### The strain along [0001] under uniaxial stress that gives TiSiC2 (R3m) a chosen mean nearest-neighbour distance

Calculations with PET-OMAD-S, run in UPET 0.3.1, were used to find the strain along [0001] under uniaxial stress that brings the mean nearest-neighbour distance of TiSiC2 (R3m) to 1.941 Å, allowing a deviation of 0.001 Å. For this question the available runs cover 0, +1.2, +2.4 and +3.6 % only.

At 0 %, the starting point, the calculation yields 1.933 Å.

Given that stretching a crystal usually moves its atoms apart, a result that is too low calls for a move toward +1.2 %. The run there gives 1.940 Å.

This result lies within the tolerance, and the search ends.